### Which of the crystals that contain chromium reaches a given formation energy

We calculate the formation energy of 12 crystals that contain chromium one by one with PBE in the unnamed code until one reaches −0.6558 eV/atom within 0.0300 eV/atom.

The table below lists the known mean atomic mass of every candidate.

```
candidate         mean atomic mass (u)
ZrCr2N3 (Immm)                    39.5
CrNiTe2 (P-3m1)                   91.5
Cr3S4 (C2/m)                      40.6
Cr2Fe2Ni (Fmm2)                   54.9
ZnCr2S4 (spinel)                  42.5
KCrP2S7 (C2)                      34.3
Sc6Cr2CN (Fm-3m)                  40.0
Nb2CrWN2 (P4mm)                   74.9
Ta2MnCrW2 (C2/m)                 139.4
TiTa2CrW2 (C2/m)                 138.2
MnCrO4 (Cmmm)                     28.5
VCrPt4 (C2/m)                    147.2
```

Earlier results for crystals that contain chromium show that those with a higher mean atomic mass mostly have a higher formation energy. This guides the choice of candidates.

The first candidate is CrNiTe2, and its formation energy comes out as −0.0808 eV/atom. To bring the result down, we take a crystal with a lower mean atomic mass, namely Cr3S4 at 40.6 u. Its result is −0.6661 eV/atom. This crystal meets the target of −0.6558 eV/atom, and the search stops.